# Tuning the lattice parameter c of CdPbTeSe (Amm2) by pressure

This search determines the pressure that brings the lattice parameter c of CdPbTeSe (Amm2) to 6.22 Å, within 0.02 Å. Calculations use PBEsol and are performed in VASP. Runs are available only at the following settings: 0, 2, 4 and 8 GPa.

At 0 GPa, the calculated value is 6.35 Å.

As pressure usually shortens the lattice parameters, a value that is too high indicates on which side to continue. The next run uses 2 GPa and yields 6.22 Å. This meets the target within the tolerance, which concludes the search.